This search looks for the share of Mg replaced by Cd that gives MgSe (zinc blende) a lattice parameter a of 5.920 Å, allowing 0.009 Å. All runs are done in VASP with r2SCAN+rVV10. Only the settings 0, 25, 50, 75 and 100 % are accessible to the calculations.

At 100 %, the first calculation yields 6.110 Å. The first run used the outermost setting and gave a value that is too high. Only settings on one side remain, so the next run uses 50 %. It gives 6.014 Å. By a linear estimate through the last two points, the target lies at about 1 %. The next run uses 0 % and yields 5.922 Å. This meets the target of 5.920 Å within the tolerance, and the search is complete after three runs.